There are 10 crystals of space group P2_1/m that contain selenium to choose from. We look for one with a mean nearest-neighbour distance of 2.6305 Å, within 0.0200 Å, calculating one candidate at a time with PBE in VASP.

We know the mean atomic mass of all candidates beforehand. It is given in the table.

\begin{tabular}{lr}
\hline
candidate & mean atomic mass (u) \\
\hline
Nb2Se3 & 85 \\
TaNbSe3 & 102 \\
In6Se7 & 96 \\
CdSn2Te2Se & 114 \\
Zn2SeS & 60 \\
HfTiSe4 & 90 \\
LaLuSe3 & 110 \\
Sn3Se2 & 103 \\
Pb2SeS & 131 \\
Fe2SeS & 56 \\
\hline
\end{tabular}

For crystals of space group P2_1/m that contain selenium, previous results link the two properties. A higher mean atomic mass usually comes with a larger mean nearest-neighbour distance. This guides the choice.

Starting with In6Se7, we obtain 2.7553 Å.

Since the value is too high, the next candidate should have a lower mean atomic mass. For Nb2Se3 (85 u), the result is 2.5875 Å.

A linear estimate gives a mean atomic mass of about 88 u for the target. Of the candidates left, HfTiSe4 lies closest, at 90 u. It gives 2.6321 Å.

This lies within the tolerance. This crystal is the one that was sought.